Selecting from crystals that contain caesium by minimum direct gap

We look for a crystal among 14 crystals that contain caesium whose minimum direct gap is 10.823 eV, to within 0.400 eV. Each candidate is calculated in turn with G0W0@PBE, using VASP. Before these calculations, all structures were relaxed with PBEsol.

The following table lists the candidates together with their known mean atomic mass.

```
candidate                   mean atomic mass (u)
Cs2SiF6 (Fm-3m)                             45.3
Cs2BaSnI6 (P4/m)                           128.3
CsK2Sb (Heusler)                            83.2
CsGeBr3 (cubic perovskite)                  89.1
CsRbI2 (P-3m1)                             118.0
Cs2NaLaCl6 (Fm-3m)                          64.0
CsRbHfF6 (P3m1)                             56.8
Cs2Ge2I3Br3 (Cm)                           103.1
CsRbSnF6 (P3m1)                             50.1
CsPbCl3 (cubic perovskite)                  89.3
CsGeBr3 (R3m)                               89.1
CsGeI2Br (Pmmm)                            107.8
Cs2RbI3 (I4/mmm)                           122.0
CsHfTlF6 (P3m1)                             70.0
```

For crystals that contain caesium, previous results indicate that the minimum direct gap is mostly smaller where the mean atomic mass is higher. This trend is used to choose candidates. The search begins with CsK2Sb. Its calculated minimum direct gap is 1.917 eV. The result lies below the target. We therefore move to a lower mean atomic mass and calculate Cs2SiF6 (45.3 u), which yields 11.030 eV. This is the crystal that was looked for, so the search ends here.